This entry records the search for a crystal, among 11 crystals of space group P31m, with an effective electron mass of 0.118 mₑ, within 0.020 mₑ. The effective electron mass is calculated with PBEsol in GPAW 26.7.0, one candidate at a time. Earlier calculations provide the band gap for every candidate, as given in the following table.

| candidate | band gap (eV) |
|---|---|
| Cs4Au6S5 | 2.231 |
| Mg3Hg3SeS5 | 0.687 |
| Rb4Au6S5 | 2.148 |
| K4Au6S5 | 2.000 |
| Al3Ga2BAs6 | 0.608 |
| MgZn5O6 | 1.106 |
| ScAl2Ga3As6 | 0.839 |
| Mg6TeSe5 | 2.411 |
| Mg5ZnTe6 | 2.146 |
| B6PN5 | 3.392 |
| Zn6Te5S | 1.070 |

In earlier results for crystals of space group P31m, those with a larger band gap have, for the most part, a larger effective electron mass. The selection of candidates takes this into account. Mg6TeSe5 is taken as the starting candidate, and its effective electron mass is found to be 0.185 mₑ. That is too high, so the next candidate has a smaller band gap: Rb4Au6S5, at 2.148 eV. It gives 0.598 mₑ. The calculation for Rb4Au6S5 does not follow the rule of thumb, as the result moves away from the target. Other factors besides the band gap therefore play a part, and further candidates are examined. With the value too high, Al3Ga2BAs6 is chosen next for its smaller band gap of 0.608 eV. The calculation returns 0.081 mₑ. The straight line defined by the last two results meets the target at a band gap of approximately 0.718 eV. The next calculation is therefore for Mg3Hg3SeS5, whose band gap of 0.687 eV is the closest available, and it gives 0.101 mₑ. The deviation from the target is within the tolerance, which identifies this crystal as the one sought.